# Screening films that contain zinc for a target electron affinity

Which of 10 films that contain zinc has an electron affinity of 1.753 eV, within 0.080 eV? Runs with HSEsol in the unnamed plane-wave code test one candidate at a time. The crystal structures were relaxed beforehand with PBEsol, a different method.

The candidates and their band gap, as known from earlier calculations, are as follows.

| candidate | crystal structure | film | band gap (eV) |
|---|---|---|---|
| Zn5TeSe4(100) | I-4m2 | 8.1 Å | 2.536 |
| Zn3CdO4(100) | – | 11 Å, Cd at the surface | 2.119 |
| Mg2Zn2CdS5(11-20) | R3m | 5.9 Å | 3.595 |
| BaSrZn2S2O2(010) | Amm2 | 9.6 Å | 3.125 |
| ZnO(100) | – | 11 Å, Zn at the surface | 2.583 |
| Mg2Zn3S5(11-20) | R3m | 7.7 Å | 3.901 |
| Zn3Hg2S5(11-20) | R3m | 3.9 Å | 2.959 |
| Zn5Se2S3(100) | C2 | 17.3 Å | 2.272 |
| MgZn3O4(11-20) | R3m | 8.1 Å | 3.172 |
| Mg3ZnO4(110) | P4/mmm | 8.5 Å | 4.026 |

Earlier data on films that contain zinc: band gap and electron affinity mostly move in opposite directions. So a larger band gap points to a smaller electron affinity. This guides the selection.

Run 1 is for ZnO(100). It gives 4.162 eV. The last result is too high, so the search moves to a larger band gap. Mg3ZnO4(110) (4.026 eV) gives 1.779 eV. This crystal is the one sought. The search ends.